### Protocol: the pressure needed for a target lattice parameter c of ZnCd2F6 (Immm)

Aim: the pressure that brings the lattice parameter c of ZnCd2F6 (Immm) to 11.0196 Å, within 0.0100 Å. Method: rev-vdW-DF2 in VASP. I can run the calculations only at the following settings: 0, 3, 6 and 12 GPa.

At 6 GPa, the first calculation yields 10.9432 Å.

The last run left the value too low. Given that pressure usually shortens the lattice parameters, the next setting should be 3 GPa. With it I get 11.0155 Å. This is within the tolerance, so I stop here.